The target is a mean nearest-neighbour distance of 2.4090 Å ± 0.0008 Å for SiGe (Pnma). The required strain along [010] under uniaxial stress is found from PBE runs in GPAW 26.7.0. Calculations are available only at 0, +1, +2 and +3 %.

The run at 0 % returns 2.4034 Å. Because stretching a crystal usually moves its atoms apart, a value that is too low points to +2 %. It gives 2.4144 Å. A straight line through the last two runs reaches the target at about +1.0 %. The nearest available setting, +1 %, gives 2.4088 Å. This is within tolerance, and the search ends.